Among 11 crystals of three elements, one with a maximum zone-centre phonon frequency without LO shift of 183.1 cm⁻¹, within 20.0 cm⁻¹, was sought. Each candidate was calculated in turn with PET-MAD-S 1.6 in UPET 0.3.1. Values of the mean nearest-neighbour distance from earlier calculations are given below for all candidates.

```
candidate          mean nearest-neighbour distance (Å)
Ta5NbN6 (Cm)                                     2.076
HfTiB2 (Pmc2_1)                                  2.116
In7As3P4 (Cm)                                    2.575
KZn2Ga (F-43m)                                   3.036
InCuAu2 (Heusler)                                2.802
ZrMo2N3 (P-6m2)                                  2.176
La2Pd2Bi (P4/mbm)                                2.931
KBeN (Cmce)                                      2.044
LiCrRu2 (Heusler)                                2.510
ZrTa4C5 (C2/m)                                   2.234
Pb3Se2S (P-3m1)                                  3.043
```

Earlier results for crystals of three elements showed that those with a larger mean nearest-neighbour distance mostly had a lower maximum zone-centre phonon frequency without LO shift. This guided the choice of candidates. The calculation for KZn2Ga, taken first, gave 206.2 cm⁻¹. This was too high, so a crystal with a larger mean nearest-neighbour distance came next: Pb3Se2S, whose mean nearest-neighbour distance was 3.043 Å. It gave 195.5 cm⁻¹. This crystal met the target within the tolerance, so the search ended here.